The question is which of 10 crystals that contain zinc has a maximum zone-centre phonon frequency without LO shift of 742.28 cm⁻¹, within 20.00 cm⁻¹. I answer it by calculating the candidates one after another with SevenNet-l3i5 in SevenNet.

The table below gives the bulk modulus of each candidate, as known from earlier calculations.

```
candidate           bulk modulus (GPa)
LiZnCu2 (P4/mmm)                  86.2
MgZnAl4O8 (F-43m)                187.1
V2ZnAl (P4/mmm)                  164.1
La2ZnSiO6 (P4/mmm)               182.0
Zn3Cu2O5 (R3m)                   126.8
Ca2ZnCdS4 (P4/mmm)                62.4
HfZnO3 (Cm)                       90.6
ZnCuO2 (P4/mmm)                  168.2
Zn4CdSnO6 (Cm)                    97.5
ZnBi2O6 (P4_2/mnm)               112.5
```

Earlier results for crystals that contain zinc show that those with a higher bulk modulus mostly have a higher maximum zone-centre phonon frequency without LO shift, and I used this to guide my choice.

Starting with V2ZnAl, I get 336.90 cm⁻¹ for the maximum zone-centre phonon frequency without LO shift.

The value is too low. So the next pick is MgZnAl4O8, whose bulk modulus is higher, at 187.1 GPa. It gives 739.15 cm⁻¹.

I therefore ended the search here, since this is the crystal I set out to find.